The target is an elastic constant C44 of 22 GPa, with a tolerance of 4 GPa. The candidates are 9 crystals of space group P4/mmm that contain silicon. The elastic constant C44 comes from SevenNet-l3i5 calculations in SevenNet 0.13.0, one crystal at a time.

The table lists the formation energy of each candidate, taken from earlier calculations.

| candidate | formation energy (eV/atom) |
|---|---|
| CoMoSi4 | -0.3657 |
| Ni3RuSi8 | -0.3975 |
| TiSiPb2O6 | -2.0675 |
| Mg4SiGe | -0.1894 |
| Ni3PtSi8 | -0.3947 |
| CoWSi4 | -0.2816 |
| TiCd2SiO6 | -1.9617 |
| NaLaSi2O6 | -2.6499 |
| La2MgSiO6 | -3.0143 |

For crystals of space group P4/mmm that contain silicon, the elastic constant C44 mostly falls as the formation energy rises. Earlier results show this. The choice of the next candidate follows it.

The first candidate is NaLaSi2O6. Its elastic constant C44 comes out at 149 GPa.

Above the target. The search turns to CoWSi4, whose formation energy is -0.2816 eV/atom, a higher value. Its result is 95 GPa.

The result is above the target. The next candidate should have a higher formation energy. Mg4SiGe, at -0.1894 eV/atom, gives 24 GPa.

This crystal is the one sought. The search ends.